### A wanted defect formation energy among point defects in crystals that contain indium

One candidate at a time, SevenNet-l3i5+D3(BJ) calculations in SevenNet give the defect formation energy of 11 point defects in crystals that contain indium until one reaches 4.504 eV, within 0.200 eV. Below, the outward shift of the neighbours of each candidate, taken from earlier calculations.

| candidate | crystal structure | defect | mean outward shift of neighbours (Å) |
|---|---|---|---|
| GaInSbAs | R3m | In vacancy, cell of 27 atoms | -0.4 |
| In5Sb3As2 | R3m | As vacancy (site 2 of 2), cell of 29 atoms | -0.4 |
| AlIn4Sb2P3 | R3m | P vacancy (site 2 of 3), cell of 29 atoms | -0.4 |
| InHO2 | Pmn2_1 | O vacancy (site 2 of 2), cell of 31 atoms | 0.1 |
| GaInSe2 | P-3m1 | Ga vacancy, cell of 31 atoms | -0.6 |
| In3As2P | P3m1 | P-on-As antisite (site 1 of 2), cell of 24 atoms | -0.1 |
| GaInCu2O4 | Pmma | O vacancy (next to 1 Cu, 2 Ga and 1 In), cell of 31 atoms | -0.1 |
| GaIn3Se2S2 | R3m | S vacancy (site 2 of 2), cell of 31 atoms | -0.1 |
| KInS2 | R-3m | In-on-K antisite, cell of 28 atoms | 0.0 |
| AlGaIn2O6 | Cm | In vacancy (6-fold site), cell of 29 atoms | 0.1 |
| ScZnInO4 | R3m | Zn vacancy, cell of 27 atoms | 0.2 |

In earlier results on point defects in crystals that contain indium, outward shifts of the neighbours and defect formation energies mostly rise together: a larger outward shift of the neighbours, a higher defect formation energy. That guides the choice.

The first candidate is the In vacancy in GaInSbAs. Its defect formation energy comes out as 1.558 eV. The last result is below the target, so the search moves to a larger outward shift of the neighbours. The In-on-K antisite in KInS2, with 0.0 Å, gives 2.072 eV. Too low. A crystal with a larger outward shift of the neighbours comes next: the Zn vacancy in ScZnInO4, at 0.2 Å. It gives 5.442 eV. Above target, so the O vacancy in InHO2 is chosen for its smaller outward shift of the neighbours of 0.1 Å. It yields 4.409 eV. That matches 4.504 eV within the tolerance, so this is the crystal.